**Log: volume per atom of B4PN3 (Cm) as a function of biaxial strain in the (001) plane**

I am searching for the biaxial strain in the (001) plane that brings the volume per atom of B4PN3 (Cm) to 7.117 Å³, within 0.020 Å³. Each run is a PBEsol calculation in Quantum ESPRESSO. Runs are possible at -1.5, -0.75, 0, +0.75 and +1.5 % and at no other setting.

At 0 % the result is 7.270 Å³.
Result is too high. From physics, stretching a crystal usually gives it more volume. Next I ran -1.5 %, and it gave 7.108 Å³.
This is within tolerance, so the search ends after two runs.
For exactly 7.117 Å³, interpolation between runs gives a setting of about -1.417 %.